The aim is to find the biaxial strain in the (001) plane at which the in-plane stress of NiRu3 (Pmm2) equals -3.8 GPa to within 0.8 GPa. Calculations were performed with LAK in VASP. The computed settings are restricted to -1.5, -0.75, +0.75 and +1.5 %.

The initial calculation at +1.5 % yields 7.2 GPa. It is known that more stretching needs more tensile stress. As the value so far is too high, the next run used +0.75 % and yielded 3.6 GPa. A linear estimate based on the last two runs gives about -0.79 %. Of the available settings, -0.75 % is closest. It yields -3.8 GPa. This is within the tolerance, and the search ends after three runs.